The task is to find, among 11 crystals of space group P4/mmm, a crystal whose maximum zone-centre phonon frequency without LO shift is 335.6 cm⁻¹, allowing a deviation of 20.0 cm⁻¹. We calculate the candidates one after another with PBE in CP2K.

The following table gives the mean nearest-neighbour distance for every candidate. These values were obtained in earlier calculations.

```
candidate	mean nearest-neighbour distance (Å)
HfSnPb2O6	2.236
ZrHfN2	2.276
HfRu2Ge	2.707
SrCaAsBr	3.080
NiAuSi4	2.425
TaRh6W	2.726
ZnSnO2	2.381
CuPt	2.674
PdRh	2.750
Pd2SiGe	2.712
Sr2TiPbO6	2.172
```

To choose among the candidates, we can draw on earlier results for crystals of space group P4/mmm. In these, crystals with a larger mean nearest-neighbour distance mostly have a lower maximum zone-centre phonon frequency without LO shift. Our starting candidate is PdRh, whose maximum zone-centre phonon frequency without LO shift is found to be 218.8 cm⁻¹. Because this is too low, the next run is for CuPt, a crystal with a smaller mean nearest-neighbour distance (2.674 Å). It yields 218.2 cm⁻¹. This is a step in the wrong direction, although the rule of thumb suggested otherwise. The mean nearest-neighbour distance is clearly not all that counts, as the case of CuPt shows. We are below the target, so we look for a smaller mean nearest-neighbour distance. The choice falls on NiAuSi4, with 2.425 Å, which gives 335.9 cm⁻¹. This is the crystal we were looking for, and the search ends here after three runs.